## Screening crystals that contain ruthenium by density

To find a crystal with a density of 10.529 g/cm³, within 0.300 g/cm³, among 8 crystals that contain ruthenium, we calculate the density of the candidates one by one, with r2SCAN in the unnamed code.

Each candidate's mean atomic mass is known in advance. Here they are.

```
candidate           mean atomic mass (u)
TiAgPtRu (F-43m)                   113.0
Al5CoRu4 (P4/mmm)                   59.8
RuSe2 (Pa-3)                        86.3
Ta3Ru2W (P4/mmm)                   154.8
Pt3Ru3W2 (P-6m2)                   157.0
Pd3RuSi8 (Pm-3m)                    53.8
SrRu2As2 (I4/mmm)                   87.9
TaRuPb2O6 (P4/mmm)                  79.2
```

Earlier results for crystals that contain ruthenium show that those with a higher mean atomic mass mostly have a higher density, and this guides the choice. For Ta3Ru2W, the first candidate, the density is 15.972 g/cm³. Since the value is too high, we pick a candidate with a lower mean atomic mass. That is TiAgPtRu, at 113.0 u, which yields 12.270 g/cm³. If we draw a straight line through the last two results, the target falls at a mean atomic mass of roughly 93.3 u. The closest candidate left is SrRu2As2, at 87.9 u, which yields 7.351 g/cm³. The search closes here without finding the crystal. From what we have computed, and from the rule that steered us, its mean atomic mass ought to lie between 87.9 u and 113.0 u. There is, however, no remaining candidate in that range. Of everything tried, TiAgPtRu came closest, with 12.270 g/cm³.